## Finding the biaxial strain in the (110) plane that gives LiCl (rock salt) a chosen in-plane stress

For LiCl (rock salt), we search for the biaxial strain in the (110) plane that gives an in-plane stress of −1.881 GPa within 0.200 GPa. The calculations use LDA in SIESTA 5.4.2. Only the settings -2, -1, +1 and +2 % are open to calculation.

At +1 %, the first run yields 0.823 GPa.

The current result is too high. It is known that more stretching needs more tensile stress. The search accordingly steps to −2 %, where the value becomes −1.856 GPa.

The result meets the target within the tolerance, and the search stops after two runs.